# On the biaxial strain in the (0001) plane at which Sn2SeS3 (P3m1) attains a set minimum direct gap

The biaxial strain in the (0001) plane is to be found at which Sn2SeS3 (P3m1) has a minimum direct gap of 1.390 eV, within 0.005 eV. Calculations are done with G0W0@LDA in ABINIT 10.8.3. Relaxation of the structures was done earlier, with PBE+D3(BJ), a different method. Calculations are possible at -0.5, 0, +0.5 and +1 % and at no other setting.

The search begins at 0 %, which gives 1.457 eV. This is too high. With one run, the direction is not yet known, so a second run is made at +1 %, giving 1.388 eV. The target is reached within the tolerance, and the search is stopped.